We want the pressure at which the band gap of MgZn2SeS2 (P3m1) comes to 1.873 eV, give or take 0.010 eV. Calculations with PBE in GPAW 26.7.0 should tell us. For this study, runs are limited to 0, 1, 2, 3 and 4 GPa, with nothing in between.

We start at 0 GPa and get 1.697 eV.

Run one was already at the end of the range, and the value was too low. That leaves one direction to go, so the next run used 1 GPa. Result: 1.759 eV.

The straight line through the two most recent runs hits the target around 2.8 GPa. At 3 GPa, the nearest available setting, we get 1.872 eV.

Close enough to the target of 1.873 eV, so we are done after three runs.